Here we search for one setting. What thickness of a film with (100) faces brings the band gap of GeO2 (rutile) to 1.856 eV? We accept any result within 0.040 eV. The runs use GPAW with PBEsol. The available settings are 4.4, 8.9, 13.3 and 17.7 Å. No values in between can be computed here.

We start at 4.4 Å. The result is 2.659 eV. The first run sat at the edge of the available settings. Its result was too high, so every remaining candidate lies on one side. We try 13.3 Å and get 1.956 eV.

Right direction, too small a step. We continue to 17.7 Å. There the value is 1.835 eV. The result lies within the tolerance. The search is over after three runs.

The runs above are summarised below. Read the table from top to bottom to follow the order of work.

```json
[
  {"thickness (Å)": 4.4, "band gap (eV)": 2.659},
  {"thickness (Å)": 13.3, "band gap (eV)": 1.956},
  {"thickness (Å)": 17.7, "band gap (eV)": 1.835}
]
```